The aim is to find the biaxial strain in the (001) plane that gives MnGa2Hg2 (Fmmm) a mean nearest-neighbour distance of 2.487 Å, to within 0.002 Å. Runs with PBEsol in GPAW settle the question. Runs are available only at the following settings: -3.6, -2.4, -1.2 and 0 %.

The first run, at -2.4 %, gives 2.472 Å. So far the result is too low. It is known that stretching a crystal usually moves its atoms apart, which points the search toward 0 %. That run gives 2.503 Å.

A linear estimate based on the last two runs suggests -1.2 %. Since -1.2 % is the nearest setting available, that is where the next run goes. It gives 2.487 Å. That falls within the tolerance, which completes the search in three runs.